Which of 10 crystals that contain magnesium reaches a minimum direct gap of 2.8 eV, within 0.1 eV? To answer this, I computed the minimum direct gap of one candidate at a time with WC in Elk. For the geometries, I used structures relaxed beforehand with a different method, PBE.

For all candidates the mean atomic mass is available beforehand. I list it in the following table.

| candidate | structure | mean atomic mass (u) |
|---|---|---|
| Mg3Zn2O5 | I4/mmm | 28 |
| MgZnO2 | P3m1 | 30 |
| MgCdTe2 | P3m1 | 98 |
| MgCdTeS | R3m | 74 |
| MgZnSe2 | R-3m | 62 |
| NaMgAs | P4/nmm | 41 |
| MgO | P6_3/mmc | 20 |
| MgZn3S4 | Pmm2 | 44 |
| MgPb2SeS2 | Immm | 97 |
| MgCdSeS | P3m1 | 62 |

The choice of candidates was guided by earlier results for crystals that contain magnesium, in which a higher mean atomic mass was mostly accompanied by a smaller minimum direct gap.

I began with MgZnO2 and found a minimum direct gap of 1.6 eV. The value falls short of the target. I therefore chose a candidate with a lower mean atomic mass, namely MgO (20 u), and obtained 3.2 eV. A linear estimate from the last two results places the target near a mean atomic mass of 23 u. The nearest remaining candidate is Mg3Zn2O5, with 28 u, which gave 2.8 eV. With this result inside the tolerance, I identified this crystal as the one sought.